# Finding a crystal with a set energy above the bulk among sheets that contain molybdenum

The task is to find which of 13 sheets that contain molybdenum has an energy above the bulk of 0.308 J/m², within 0.007 J/m². The energy above the bulk is calculated one candidate at a time with r2SCAN+rVV10 in the unnamed code. From earlier calculations, the mean nearest-neighbour distance of each candidate is already known:

```
candidate          form  mean nearest-neighbour distance (Å)
MoSeS          3 layers                                2.442
MoTe2          3 layers                                2.720
MoSe2          4 layers                                2.527
V2MoO8         2 layers                                1.712
Mo2Te3S        3 layers                                2.563
MoS2           2 layers                                2.403
WMoO6      single layer                                1.767
CoMoTeO6       2 layers                                1.848
MoTe4Br    single layer                                2.758
WMoSe4         2 layers                                2.526
TaWMoS6    single layer                                2.411
MoO3       single layer                                1.754
TiPdMoS6       2 layers                                2.379
```

Earlier results for sheets that contain molybdenum show that those with a larger mean nearest-neighbour distance mostly have a lower energy above the bulk. That gives a sensible way to choose which candidate to try.

Starting with CoMoTeO6, the calculated energy above the bulk is 0.560 J/m².

That is too high, so the next candidate should have a larger mean nearest-neighbour distance: MoTe4Br, with a mean nearest-neighbour distance of 2.758 Å. It gives 0.305 J/m².

This crystal is the answer, since its result is within the tolerance of the target.